Band gap of crystals that contain germanium: search for a set value

We seek, among 10 crystals that contain germanium, one whose band gap is 2.3 eV within 0.1 eV, calculating the band gap of one candidate at a time with AM05 in Quantum ESPRESSO.

The table gives the known mean atomic mass of each candidate.

```
candidate           mean atomic mass (u)
ZrGeC2 (P3m1)                      46.97
SiGeN2O (P2_1)                     28.95
V3Ge (Pm-3n)                       56.36
TiGe (NiAs type)                   60.25
Si3Ge (P-4m2)                      39.22
GeO2 (I4_1/amd)                    34.88
Rb2PtGe2 (P-3m1)                  102.26
GePb (zinc blende)                139.91
Si5GeN8 (F-43m)                    23.22
TiNbSi2Ge2 (F222)                  57.03
```

In earlier results for crystals that contain germanium, the band gap is mostly smaller where the mean atomic mass is higher. This is used to select among the candidates.

The first candidate is SiGeN2O. Its band gap: 3.8 eV. Above the target, so the choice moves to a higher mean atomic mass. TiGe (60.25 u) gives 0.0 eV. The last two results, joined by a straight line, place the target near a mean atomic mass of 41.31 u. Si3Ge, with 39.22 u, comes nearest and gives 0.3 eV. Too low. Next candidate, lower in mean atomic mass: GeO2 (34.88 u), with 2.3 eV. This meets the target of 2.3 eV, so the search ends with this crystal.